The question is at which biaxial strain in its plane the mean nearest-neighbour distance of IrO2 (single layer) reaches 2.019 Å, within 0.001 Å. Calculations with PBEsol in VASP answer it. No runs can be made at settings other than 0, +0.5, +1 and +2 %.

The first setting is +0.5 %. It yields 2.015 Å. The current value is too low. It is known that stretching a crystal usually moves its atoms apart. The next setting is chosen on that basis. The run uses +1 %. It gives 2.019 Å. The condition is fulfilled. No further runs are needed.